The aim here is a mean nearest-neighbour distance of 2.072 Å for HfO2 (P2_1/c), accurate to 0.001 Å, and the setting to vary is the pressure. All runs use PET-MAD-S 1.6 in UPET. We should keep in mind that runs can only be made at the following settings: 0, 2.5, 5 and 7.5 GPa.

A first run at 0 GPa yields 2.074 Å. The value so far is too high. Since pressure usually brings the atoms closer together, the next setting should lie on the side this indicates, and so we take 5 GPa, which gives 2.067 Å.

If we draw a straight line through the last two points, it meets the target near 1.4 GPa. We take 2.5 GPa, the closest setting we have, and obtain 2.069 Å. So the search stops short. The results for 0 GPa and 2.5 GPa, which are adjacent settings, bracket the target of 2.072 Å, but neither is close enough. Of the two, 0 GPa comes nearer, at 2.074 Å. Drawing a straight line between them, the target would be reached at about 1.0 GPa.